To find, among 14 crystals that contain tellurium, the one with a mean nearest-neighbour distance of 2.698 Å, within 0.020 Å, I calculated the candidates one by one using CHGNet 0.3.0 in the chgnet package.

The table below lists the mean atomic mass of each candidate, which was already known.

| candidate | structure | mean atomic mass (u) |
|---|---|---|
| GeTe | zinc blende | 100 |
| LiInTe2 | I-42d | 94 |
| SrCuTeF | P4/nmm | 74 |
| SnPb4Te4Se | Imm2 | 154 |
| Ba2TeSe | P4/nmm | 120 |
| Zn2CdTe3 | P3m1 | 104 |
| Sc2AsTe | R-3m | 73 |
| In2CdTe4 | I-4 | 122 |
| MgZnTe2 | R-3m | 86 |
| MoTeS | F-43m | 85 |
| MgCdTe2 | P3m1 | 98 |
| Cd6TeSe2S3 | P31m | 88 |
| LiIn2CuTe4 | I-4 | 101 |
| Cd6TeSe2S3 | P4/mmm | 88 |

For crystals that contain tellurium, earlier results show the mean atomic mass and mean nearest-neighbour distance mostly rise together: where the mean atomic mass is higher, the mean nearest-neighbour distance is mostly larger as well. That guided the choice.

The first candidate was SnPb4Te4Se, with a mean nearest-neighbour distance of 3.164 Å. That is too high, so next I took a crystal with a lower mean atomic mass: Zn2CdTe3, whose mean atomic mass is 104 u. It gave 2.707 Å. This is therefore the crystal the search was meant to find, reached after two runs.